We screen 10 crystals that contain strontium for an elastic constant C44 of 21.6 GPa, allowing 3.0 GPa, with sequential PBE calculations in GPAW 26.7.0. The following table collects the formation energy of each candidate as obtained in earlier calculations.

```
candidate,formation energy (eV/atom)
SrTe (rock salt),-1.741
BaSrHf2O6 (P4/mmm),-3.299
SrMgS2 (R-3m),-1.734
SrTi2SnO6 (P4/mmm),-2.640
Sr2Ta2O7 (Fd-3m),-2.982
SrMoO3 (cubic perovskite),-2.383
BaSrZr2O6 (P4/mmm),-3.275
SrAlCdSi2 (P3m1),-0.137
Sr2AsH (P4/mmm),-0.850
Sr2CaO3 (P-3m1),-2.755
```

The choice of candidates follows a trend seen in earlier results for crystals that contain strontium. In these, a higher formation energy usually comes with a lower elastic constant C44.

1. Our first calculation, for Sr2CaO3, gives 60.1 GPa.
2. Since the result is too high, the next candidate has a higher formation energy. SrMgS2 (−1.734 eV/atom) gives 37.0 GPa.
3. A linear estimate from the last two results places the target near a formation energy of −1.053 eV/atom. The nearest remaining candidate, Sr2AsH with −0.850 eV/atom, yields 14.8 GPa.

The results to date and the search rule narrow the formation energy of the wanted crystal to the range from −1.734 eV/atom to −0.850 eV/atom. No candidate that we have not yet tried falls within it, so the search stops after three runs. The closest value comes from Sr2AsH, at 14.8 GPa.